# Finding the strain along [100] under uniaxial stress that gives Ti2TaNbAl12 (Pmmm) the right transverse strain

The question is which strain along [100] under uniaxial stress gives Ti2TaNbAl12 (Pmmm) a transverse strain of 0.228 %, within a tolerance of 0.050 %. Each step is a calculation with r2SCAN, carried out in VASP. Because runs can only be performed at -2, -1, +1 and +2 %, the question comes down to choosing among these settings.

To begin with, a run at +2 % gives −0.468 %. It is known that a crystal that is stretched in one direction usually shrinks across it. Since the value found so far is too low, the search shifts accordingly to +1 %, where the result is −0.238 %.

A straight line through the last two runs reaches the target at about −1.0 %. The nearest available setting is −1 %, which gives 0.256 %. This result is close enough to the target of 0.228 %, and the search stops.